For SiGe (R-3m), we look for the strain along [0001] under uniaxial stress at which the band gap equals 0.274 eV within a tolerance of 0.007 eV. The answer is found by running LDA calculations in GPAW at several settings. Calculations in this data set can be run only at 0, +0.5, +1 and +1.5 %, and no intermediate settings are available.

At 0 %, the starting point, the calculation yields 0.320 eV.

The search began at one end of the settings, where the result turned out too high. Only one direction was left open after that, and the following run, at +0.5 %, gave 0.274 eV.

That result lies close enough to the target of 0.274 eV, and no further runs were needed.